# Searching crystals that contain antimony for a target volume per atom

This record follows a search through 10 crystals that contain antimony for a volume per atom of 29.066 Å³, within 0.500 Å³. Each candidate is calculated in turn with PBEsol, using VASP. The table below gives the mean atomic mass of every candidate, which is known beforehand.

| candidate | structure | mean atomic mass (u) |
|---|---|---|
| B3Sb2As | I-4m2 | 58 |
| Al3Ga3Sb4As2 | Pmm2 | 77 |
| Al2Ga2InSb5 | Imm2 | 92 |
| Al2CdSnSb4 | Cm | 97 |
| Al2B3Sb5 | Imm2 | 70 |
| Al6Sb3As2P | Cm | 59 |
| Al3Ga4InSb8 | P1 | 91 |
| Ba2LaSbO6 | C2/m | 63 |
| Al4In4SbAs3P4 | Cm | 65 |
| GaAlSb2 | Pm | 85 |

In earlier results for crystals that contain antimony, the volume per atom was mostly larger when the mean atomic mass was higher. The next candidate is chosen with this in mind.

For the first candidate, Al3Ga3Sb4As2, the volume per atom comes out as 26.843 Å³.

The value lies below the target. The next candidate, GaAlSb2, has a higher mean atomic mass of 85 u and yields 28.942 Å³.

This crystal meets the target of 29.066 Å³, and the search stops after two runs.